Here the mean nearest-neighbour distance of Ca3N2 (R-3c) should come out at 2.16 Å, within 0.01 Å. The unknown is the share of Ca replaced by Mg. We search for it with r2SCAN+D4 runs in the unnamed plane-wave code. Only a fixed set of settings is allowed: 0, 33.3, 50, 83.3 and 100 %.

To begin, we take 100 %. This yields 2.08 Å. The first setting was the outermost one available. Its value was too low. So the remaining choices all lie on one side. We try 83.3 % next and obtain 2.10 Å. On a straight line through the last two results, the target lies at about 33 %. At 33.3 %, the nearest available setting, we get 2.18 Å. A linear estimate from the last two points puts the target near 46 %. We run at 50 %, the closest setting on offer, and get 2.15 Å. That lies within the tolerance. The search is complete after four runs.